## Sr2TiRuO6 (P4/mmm): determination of the biaxial strain in the (001) plane required for a specified density

This memo sets out a search for the biaxial strain in the (001) plane giving Sr2TiRuO6 (P4/mmm) a density of 5.76 g/cm³ within 0.01 g/cm³, using PBEsol calculations in VASP 6.6.1. Runs are limited to 0, +0.8, +1.6 and +2.4 %, and no intermediate settings are available.

A first calculation at 0 % yields 5.90 g/cm³. With the current result too high, the search moves to +0.8 %, because stretching a crystal usually lowers its density. The new value is 5.83 g/cm³. On a linear estimate the target lies at roughly +1.60 %, so the next run was at +1.6 %. It gives 5.77 g/cm³. The value falls within tolerance, which concludes the search after three runs.